We want to find the biaxial strain in the (0001) plane at which MgTe (wurtzite) has a band gap of 2.382 eV, give or take 0.008 eV. To get there, we run revPBE in SIESTA. Keep in mind that the choices are -1, -0.5, 0, +0.5 and +1 %. We can't do a run at any other setting.

Starting at 0 %, we get 2.499 eV. We're over the target. To see which way things go, we try -0.5 %, and that gives 2.546 eV. If you draw a straight line through the last two points, it reaches the target near +1.24 %. So we go to +1 %, the closest available, and get 2.380 eV. So we're within the tolerance, and that ends the search.